The search covers 13 crystals with the rock-salt structure, looking for a maximum zone-centre phonon frequency without LO shift of 516.2 cm⁻¹ within 20.0 cm⁻¹. I calculated the maximum zone-centre phonon frequency without LO shift for one candidate at a time, with PBE in the unnamed code.

Earlier calculations give the bulk modulus for every candidate, listed here:

```json
[
  {"candidate": "TiN", "bulk modulus (GPa)": 278.44},
  {"candidate": "MgSe", "bulk modulus (GPa)": 60.68},
  {"candidate": "MgS", "bulk modulus (GPa)": 74.03},
  {"candidate": "RbCl", "bulk modulus (GPa)": 14.20},
  {"candidate": "YTe", "bulk modulus (GPa)": 62.41},
  {"candidate": "NbC", "bulk modulus (GPa)": 301.18},
  {"candidate": "MgO", "bulk modulus (GPa)": 149.10},
  {"candidate": "KF", "bulk modulus (GPa)": 28.98},
  {"candidate": "CsF", "bulk modulus (GPa)": 20.80},
  {"candidate": "TaC", "bulk modulus (GPa)": 325.09},
  {"candidate": "BaSe", "bulk modulus (GPa)": 35.96},
  {"candidate": "BaS", "bulk modulus (GPa)": 41.79},
  {"candidate": "HfN", "bulk modulus (GPa)": 264.70}
]
```

Among crystals with the rock-salt structure, a higher bulk modulus has mostly gone with a higher maximum zone-centre phonon frequency without LO shift in earlier results. I used that to guide the choice. The first candidate is RbCl, and its maximum zone-centre phonon frequency without LO shift comes out at 101.7 cm⁻¹. Too low, so the next choice is a crystal whose bulk modulus is higher. That is NbC, at 301.18 GPa, and it comes out at 516.5 cm⁻¹. That is close enough to 516.2 cm⁻¹, so the search stops with this crystal.